Here we search for one setting. What pressure brings the minimum direct gap of Ti2SiPb3O9 (P4/mmm) to 1.054 eV? We accept any result within 0.004 eV. The runs use VASP 6.6.1 with PBEsol. The available settings are 0, 2.5, 5, 7.5 and 10 GPa. No values in between can be computed here.

Our starting point is 5 GPa. There the value is 1.101 eV. Too high. We need a second point to see which way the value moves. At 0 GPa it is 1.146 eV. From a straight line through the last two results, we expect the target near 10.2 GPa. The nearest setting on offer is 10 GPa. There we get 1.056 eV. This is within the tolerance, and the search ends. In total we made three runs.